The task is to find which of 12 crystals of space group Cm has a minimum direct gap of 0.466 eV, within 0.090 eV. The minimum direct gap is calculated for one candidate at a time with WC in SIESTA. The calculations used structures previously relaxed with r2SCAN. For each candidate, the mean atomic mass is known in advance. The values are as follows.

```json
[
  {"candidate": "HfGa4Si2GeO14", "mean atomic mass (u)": 36.8},
  {"candidate": "Sc2Ge2Te4Se", "mean atomic mass (u)": 91.6},
  {"candidate": "AlGaIn2P4", "mean atomic mass (u)": 56.3},
  {"candidate": "Al5Ga3As8", "mean atomic mass (u)": 59.0},
  {"candidate": "HfAl4Si2GeO14", "mean atomic mass (u)": 29.1},
  {"candidate": "Al2Ga3InAs6", "mean atomic mass (u)": 69.0},
  {"candidate": "Y2AlGa3N6", "mean atomic mass (u)": 41.5},
  {"candidate": "Al2Ga3InP6", "mean atomic mass (u)": 47.0},
  {"candidate": "Y2Sc3AlN6", "mean atomic mass (u)": 35.3},
  {"candidate": "Al3GaIn2As3P3", "mean atomic mass (u)": 58.2},
  {"candidate": "CaNbVO6", "mean atomic mass (u)": 31.1},
  {"candidate": "HfIn4Si2GeO14", "mean atomic mass (u)": 45.0}
]
```

For crystals of space group Cm, earlier results indicate that the minimum direct gap is mostly smaller where the mean atomic mass is higher. This trend is used to select the next candidate. Starting with CaNbVO6, the calculated minimum direct gap is 2.619 eV. This is above the target, so a crystal with a higher mean atomic mass is taken next: Al2Ga3InAs6, with a mean atomic mass of 69.0 u. It gives 0.519 eV. With this result the target of 0.466 eV is met within the tolerance, and the search among the crystals ends here.